Searching crystals that contain gallium for a wanted volume per atom

Goal: find a crystal among 10 crystals that contain gallium with a volume per atom of 10.8 Å³ ± 0.5 Å³. Each candidate gets its own MACE-MPA-0 run in MACE. Here is the known mean atomic mass for every candidate:

| candidate | mean atomic mass (u) |
|---|---|
| Al2Ga3InSb4As2 (C2) | 84.6 |
| HfGa5Co (P4/mmm) | 83.7 |
| Ga2FeAg (Amm2) | 75.8 |
| Sc3Ga2N5 (C2/m) | 34.4 |
| Sc7Ga5Ge6O30 (P1) | 32.9 |
| GaS (I4/mcm) | 50.9 |
| Ga2InBN4 (Pm) | 40.1 |
| SrAl2GaAs (P3m1) | 57.2 |
| Mn3Ga2Co6Ge (P-3m1) | 60.9 |
| AlGaSbAs (Pmm2) | 73.3 |

For crystals that contain gallium, previous results show the volume per atom is mostly larger where the mean atomic mass is higher. We use this to pick the next candidate.

Starting with AlGaSbAs, the calculated volume per atom is 26.5 Å³. Too high. Going to a lower mean atomic mass, I picked Sc3Ga2N5 (34.4 u), which gives 10.8 Å³. With 10.8 Å³, Sc3Ga2N5 meets the target. The search took two runs in all.